Which of 12 films with (100) faces comes to a work function of 3.56 eV, within 0.07 eV, was determined through successive WC calculations in SIESTA, one candidate per run. The candidates and their mean nearest-neighbour distance, as known from earlier calculations, are set out below.

```
candidate          crystal structure                     film  mean nearest-neighbour distance (Å)
KNi2Se2(100)                  I4/mmm                    5.8 Å                               2.4795
LaRhGe3(100)                    I4mm                    4.4 Å                               2.6229
NbMo(100)                          –   8 Å, Mo at the surface                               2.6726
LiMgPb2(100)                       –  11 Å, Li at the surface                               3.0938
PdPtSiGe(100)                 Pmn2_1                    3.6 Å                               2.4375
Zn3Hg3Br2F10(100)                  –  10 Å, Br at the surface                               2.1167
CaBe2Ge2(100)                 P4/nmm                    5.9 Å                               2.4652
NbW(100)                        Cmmm                    8.0 Å                               2.6784
VPd3(100)                     I4/mmm                    5.7 Å                               2.6463
InBi(100)                          –  12 Å, Bi at the surface                               3.1514
BaZn2Sn2(100)                      –   7 Å, Ba at the surface                               2.8853
NiSi2P3(100)                    Imm2                    3.5 Å                               2.2380
```

Earlier results for films with (100) faces show that those with a larger mean nearest-neighbour distance mostly have a smaller work function, and this trend guided the choice. A calculation for Zn3Hg3Br2F10(100), the first candidate, yields 5.46 eV. The value being too high, the search turns to BaZn2Sn2(100), which has a larger mean nearest-neighbour distance (2.8853 Å). Its calculated value is 3.63 eV. Its result meets the target of 3.56 eV within the tolerance, which identifies it as the crystal sought.